## Pressure and the volume per atom of ZrZnIr4 (F-43m): locating a target value

Find the pressure for which the volume per atom of ZrZnIr4 (F-43m) equals 15.61 Å³, within 0.02 Å³. The calculations use LDA and run in VASP. The runs can be done at 0, 1.5, 3, 4.5 and 6 GPa. No other settings are possible.

The first setting is 0 GPa. The value there is 15.86 Å³. The value so far is too high. We know that pressure lowers the volume per atom. So the next setting is 3 GPa, on the side this points to. It gives 15.69 Å³. The last two runs define a straight line. On it, the target lies at roughly 4.4 GPa. The closest setting we can use is 4.5 GPa, which gives 15.61 Å³. The target of 15.61 Å³ is reached within the tolerance. The search ends after three runs.